Screening crystals that contain gallium by their mean nearest-neighbour distance

Our question is which of 12 crystals that contain gallium has a mean nearest-neighbour distance equal to 2.42 Å, within a tolerance of 0.02 Å. We answer it by calculating one candidate at a time, with PET-MAD-S 1.6 in UPET. The table below gives the mean atomic mass of each candidate, which is known in advance.

| candidate | structure | mean atomic mass (u) |
|---|---|---|
| AlGaSe3 | C2/m | 66.72 |
| Li2GaAu | F-43m | 70.14 |
| AlGa2P3 | P3m1 | 43.23 |
| Ga3In5N8 | Cmm2 | 55.96 |
| Ga2In2Sb2AsP | Cm | 89.81 |
| Al3Ga3As5N | Pm | 56.56 |
| AlGa2In3P6 | P3m1 | 58.06 |
| Ta2Ga3 | P4/m | 114.21 |
| GaSbAsP | Pm | 74.34 |
| Al3Ga4P7 | R3m | 41.19 |
| Y6ScGaN8 | P2/m | 47.51 |
| AlGa3Bi4 | P-43m | 134.01 |

To choose among the candidates, we can draw on earlier results for crystals that contain gallium. In these, crystals with a higher mean atomic mass mostly have a larger mean nearest-neighbour distance.

Our starting candidate is GaSbAsP, whose mean nearest-neighbour distance is found to be 2.47 Å.

This is too high, so we next choose a crystal with a lower mean atomic mass: AlGaSe3, whose mean atomic mass is 66.72 u. It gives 2.43 Å.

This is the crystal we were looking for, and the search ends here after two runs.